There are 13 crystals of two elements to choose from. We want one whose density is 4.64 g/cm³, within 0.20 g/cm³, and we calculate one candidate at a time with revPBE+D4 in VASP 6.6.1.

The mean atomic mass of every candidate is known beforehand and is shown below.

| candidate | mean atomic mass (u) |
|---|---|
| La2O3 (P6/mmm) | 65 |
| GaN (wurtzite) | 42 |
| AlN (rock salt) | 20 |
| AlNi (CsCl type) | 43 |
| EuS (rock salt) | 92 |
| CdSe (rock salt) | 96 |
| SnO2 (rutile) | 50 |
| K2S (antifluorite) | 37 |
| BAs (P4/mmm) | 43 |
| HfB2 (P6/mmm) | 67 |
| MoS2 (R3m) | 53 |
| TiC (WC type) | 30 |
| AlRu (CsCl type) | 64 |

We can make use of earlier results for crystals of two elements. In those, the mean atomic mass and the density mostly rise together, so a higher mean atomic mass points to a higher density. Our first calculation is for K2S. The density is 1.73 g/cm³. That is too low, so next we pick a crystal with a higher mean atomic mass: La2O3, at 65 u. It gives 4.76 g/cm³. This is within the tolerance of the target, so this crystal is the one we were looking for.